The aim of this series is to determine at which strain along [001] under uniaxial stress the band gap of Na2H2SO (Pm) reaches 2.773 eV, within 0.010 eV. Calculations with LDA in VASP 6.6.1 are used to answer this. Runs are possible at -0.8, 0, +0.8 and +1.6 % and at no other settings.

The initial run was made at +0.8 % and produced 2.803 eV. This value is too high, and a single run does not show in which direction to proceed. A second run was therefore made at +1.6 %, giving 2.749 eV. Although the target of 2.773 eV lies between the results of the neighbouring settings +0.8 % and +1.6 %, neither result is within the tolerance, and the search concludes here. The closest is +1.6 %, with 2.749 eV. A linear estimate between the two results puts the target near +1.24 %.